Searching crystals with the Heusler structure for a target lattice parameter a

To find which of 11 crystals with the Heusler structure reaches a lattice parameter a of 6.6279 Å within 0.0500 Å, the candidates are calculated one after another with UPET at the PET-OMat-S level. Listed below is the known mean atomic mass of each candidate crystal.

| candidate | mean atomic mass (u) |
|---|---|
| LiInAg2 | 84.38 |
| MnNi2Ge | 61.24 |
| LaMgAg2 | 94.74 |
| NaSrIn2 | 85.06 |
| Zr2MnAl | 66.09 |
| Li2MnSn | 46.88 |
| Ti2FeCo | 52.63 |
| TiMnRh2 | 77.16 |
| VCo2Sn | 71.88 |
| TiAlNi2 | 48.06 |
| MnCu2Sb | 75.95 |

Earlier results for crystals with the Heusler structure point to a common trend: where the mean atomic mass is higher, the lattice parameter a is mostly larger as well. This relation guided the choice of candidates.

1. The search starts with MnNi2Ge, for which the calculation gives 5.7838 Å.
2. Since the target is undershot, the next candidate is LiInAg2, whose mean atomic mass is higher at 84.38 u, and it returns 6.6519 Å.

This value matches the target of 6.6279 Å within the tolerance, so this crystal is the one sought.